## Tuning the mean nearest-neighbour distance of In3BrO4 (P4/mmm) through the pressure

At which pressure does In3BrO4 (P4/mmm) reach a mean nearest-neighbour distance of 2.21 Å, within 0.01 Å? This is answered with PBEsol calculations in GPAW 26.7.0. Only the settings 0, 4, 8 and 16 GPa are available for calculation.

At 0 GPa, the first run yields 2.29 Å. The last result was too high. The relevant physical fact is that pressure usually brings the atoms closer together. Accordingly, 8 GPa was chosen next. This run gave 2.24 Å. A linear estimate gives about 12.8 GPa. The nearest setting that can be used is 16 GPa. It gives 2.21 Å. This result matches the target of 2.21 Å within the tolerance. The search ends here, after three runs.